**Tuning the mean nearest-neighbour distance of ZrSnS4 (Imma) by share of Zr replaced by Hf**

The mean nearest-neighbour distance of ZrSnS4 (Imma) is to be brought to 2.5515 Å, within 0.0002 Å, by choosing the share of Zr replaced by Hf. The calculations use UPET 0.3.1 with PET-MAD-S 1.6+D3(BJ). Calculations can be done at 0, 25, 50, 75 and 100 % and at no other setting.

A first calculation at 75 % yields 2.5520 Å. This is too high, and one run does not show which way to go, so a second run is made at 100 %. It gives 2.5514 Å. The result lies close enough to 2.5515 Å, so the search stops after two runs. Interpolation between the runs places an exact value of 2.5515 Å at about 95.8 %.